In-plane stress of SnPb4Se3S2 (R-3m) as a function of biaxial strain in the (0001) plane

At which biaxial strain in the (0001) plane does the in-plane stress of SnPb4Se3S2 (R-3m) reach 0.63 GPa, within 0.20 GPa? We answer this with calculations using r2SCAN in VASP. Runs can be done at -2, -1, +1 and +2 %, and at no other setting.

The first setting tried is −2 %, which gives −1.66 GPa. At this point the result is too low. It is known that more stretching needs more tensile stress. Applying this, the next setting is +1 %, and the run gives 0.77 GPa. No further runs are needed, because this value is within the tolerance. In total, the search took two runs. An interpolation between the runs places exactly 0.63 GPa at about +0.83 %.